Selection from single layers for a given electron affinity

Search among 10 single layers for an electron affinity of 4.9 eV within 0.1 eV, calculating one candidate at a time with optB88-vdW in SIESTA. Geometries come from an earlier relaxation with rev-vdW-DF2.

The table gives the band gap of each candidate, taken from earlier calculations.

| candidate | band gap (eV) |
|---|---|
| Ge2SeS | 1.422 |
| ScHO2 | 4.490 |
| Sb2Se3 | 0.921 |
| Sc2Ge2S5 | 1.131 |
| Ge4Se3S | 1.340 |
| LiAgReI6 | 0.353 |
| Pb3SO6 | 2.739 |
| BAs | 0.943 |
| SnPbCl2O2 | 2.071 |
| BN | 4.689 |

The choice is guided by earlier results for single layers: where the band gap is larger, the electron affinity is mostly smaller.

Start with ScHO2. Its electron affinity is 1.0 eV.

The result is too low, so Sb2Se3 follows, its band gap smaller at 0.921 eV. Result 4.5 eV.

Linear estimate from the last two results: band gap about 0.513 eV. Closest remaining is LiAgReI6, at 0.353 eV, giving 5.4 eV.

For the wanted crystal, the search rule and the results so far give a band gap between 0.353 eV and 0.921 eV. All untried candidates lie outside this range, so the search ends without a match. Sb2Se3 came closest, at 4.5 eV.